**Target maximum zone-centre phonon frequency without LO shift among crystals of space group P3m1**

The 11 crystals of space group P3m1 are searched for a maximum zone-centre phonon frequency without LO shift of 721 cm⁻¹, within 20 cm⁻¹, by calculating one candidate at a time with LDA in CP2K 2026.2. Earlier calculations provide the volume per atom of every candidate, listed below.

| candidate | volume per atom (Å³) |
|---|---|
| GaBSbAs | 19.1 |
| ZrSiGe2 | 24.1 |
| Al4Se3S | 23.2 |
| Mo2TeSe3 | 20.9 |
| SiGe2 | 21.0 |
| CdSiSb2 | 29.7 |
| Hg2PbTe2S | 33.1 |
| Cd4TeSeS2 | 27.3 |
| ScAlAs2 | 24.7 |
| CuSbS2 | 21.0 |
| InAlN2 | 12.7 |

For crystals of space group P3m1, earlier results link a larger volume per atom mostly to a lower maximum zone-centre phonon frequency without LO shift. The search uses this to choose candidates. For ScAlAs2, the first candidate, the maximum zone-centre phonon frequency without LO shift is 331 cm⁻¹. The result is too low, so InAlN2 follows, with a smaller volume per atom of 12.7 Å³. It yields 721 cm⁻¹. The value falls inside the tolerance, so the search stops with this crystal.